### Searching among crystals of space group R3m for a crystal with a prescribed bulk modulus

Which of 9 crystals of space group R3m has a bulk modulus of 87 GPa, to within 4 GPa? To answer this, the bulk modulus is calculated candidate by candidate with MACE-MPA-0, using MACE.

The starting point is the mean nearest-neighbour distance of the candidates, taken from earlier calculations and given in the following table.

| candidate | mean nearest-neighbour distance (Å) |
|---|---|
| Hg4Te2SeS | 2.73 |
| Ga7As3P4 | 2.41 |
| Zr2Fe2AsI | 2.52 |
| YInS2 | 2.86 |
| Ag6SbPTe6 | 2.75 |
| Si6PbC7 | 1.93 |
| Ge9Sn | 2.49 |
| ScTlTeSe | 2.95 |
| Li4GaAu2Pb | 2.69 |

For crystals of space group R3m, earlier results indicate that a larger mean nearest-neighbour distance mostly comes with a lower bulk modulus, so the next candidate is picked accordingly.

The first candidate is Ag6SbPTe6, for which the bulk modulus comes out as 27 GPa.

To raise the value toward the target, a crystal with a smaller mean nearest-neighbour distance is chosen next: Ga7As3P4, at 2.41 Å, which gives 75 GPa.

Because the last result is too low, we move to Si6PbC7, whose mean nearest-neighbour distance of 1.93 Å is smaller. The calculation yields 208 GPa.

With the target set at 87 GPa, the computed values and the rule behind the search indicate that the crystal sought should have a mean nearest-neighbour distance somewhere between 1.93 Å and 2.41 Å. None of the untried candidates lies in that range, so the search ends after three runs. The result that came nearest was 75 GPa, obtained for Ga7As3P4.